Determination of the biaxial strain in the (0001) plane that sets the maximum atomic spin moment of BiFeO3 (R3c)

Calculations with LDA in SIESTA 5.4.2 determine which biaxial strain in the (0001) plane brings the maximum atomic spin moment of BiFeO3 (R3c) to 2.63 μB, within 0.01 μB. All calculations start from structures relaxed earlier with PBEsol. The available settings are restricted to -1.5, -1, -0.5 and 0 %.

The search starts at 0 %, which gives 2.69 μB.

Because the starting setting lies at the edge of the range and its result is too high, the remaining settings all lie on one side. Of these, -0.5 % is run next and yields 2.66 μB.

Fitting a straight line to the last two results puts the target near -1.00 %. The run is made at -1 %, the nearest available setting, and gives 2.63 μB.

The value is within the tolerance. The search ends.